I am searching for the strain along [1-100] under uniaxial stress that brings the transverse strain of BiSb3Te6 (R3m) to −0.876 %, within 0.080 %. Each run is a PET-MAD-S 1.6+D3(BJ) calculation in UPET. My runs have to be done at one of -2.4, -1.2, +1.2 and +2.4 %.

Run 1 at −1.2 %: 0.387 %. The current value is too high, and a crystal that is stretched in one direction usually shrinks across it. That points me to +1.2 %, which came out at −0.408 %.

A straight line through the last two runs reaches the target at about +2.6 %. The nearest setting available is +2.4 %, which gives −0.831 %. This is within tolerance, so the search ends after three runs.

I list every run so far below, in the order in which it was made.

| strain (%) | transverse strain (%) |
|---|---|
| −1.2 | 0.387 |
| 1.2 | −0.408 |
| 2.4 | −0.831 |